For Sb (Pm-3m), the Fermi velocity should come to 15.844 ×10⁵ m/s, within 0.020 ×10⁵ m/s, and the task is to find the pressure that does this. Calculations are made with LDA+SOC in VASP. Runs are possible only at the following settings: 0, 1, 2 and 3 GPa.

At 3 GPa the result is 15.952 ×10⁵ m/s.

The starting point was the extreme setting, and the value it produced was too high. Because no setting lies further out, the remaining candidates are all on one side. Running 2 GPa gives 15.851 ×10⁵ m/s.

That is close enough to the target of 15.844 ×10⁵ m/s, and the search stops after two runs.